Here we have 12 crystals that contain carbon, and we look for one with a density of 11.89 g/cm³, within 0.30 g/cm³. The density is calculated for one candidate at a time with r2SCAN in VASP 6.6.1.

For every candidate, the mean atomic mass is known in advance:

```
candidate          mean atomic mass (u)
V6BC3 (Amm2)                      35.25
TaMo3C4 (Pm-3m)                   64.61
Nb4CN2 (I4/mmm)                   58.81
Ta2VC3 (C2/m)                     74.81
HfNb2CrC4 (R3m)                   58.04
Si2SnC2 (Cm)                      39.78
Ti3VC2N2 (R3m)                    30.82
Ti5TaAl2C4 (P3m1)                 43.52
Si5C (P2/m)                       25.41
TaNbC2 (R-3m)                     74.47
Mg4CBr4 (I4/mmm)                  47.65
TiNbSiC (R3m)                     45.22
```

We can use a trend seen in earlier results for crystals that contain carbon. Those with a higher mean atomic mass mostly have a higher density, which tells us where to look.

We start with Ti3VC2N2. Its density comes out as 5.35 g/cm³. The value is below the target. We move to a higher mean atomic mass and pick TaMo3C4, with 64.61 u, which gives 10.15 g/cm³. To bring the value up, we go to a crystal with a higher mean atomic mass: TaNbC2, at 74.47 u. This gives 10.94 g/cm³. That is too low, so next we try a crystal with a higher mean atomic mass: Ta2VC3, whose mean atomic mass is 74.81 u. It gives 11.82 g/cm³. This crystal meets the target of 11.89 g/cm³, so no more candidates need to be checked. In total the search took four runs.